Using PBE in VASP 6.6.1, we look for the biaxial strain in the (001) plane at which KLaZr2O6 (Pmma) reaches a strain normal to the plane of 1.096 %, allowing 0.100 % either way. Runs can only be done at the following settings: -1.5, -0.75, +0.75 and +1.5 %.

The first run, at -0.75 %, gives 0.517 %.

Given that a crystal that is stretched in a plane usually gets thinner across it, and with the last value too low, the search moves on to -1.5 %. That run gives 1.033 %.

This is close enough to the target of 1.096 %, which ends the search after two runs.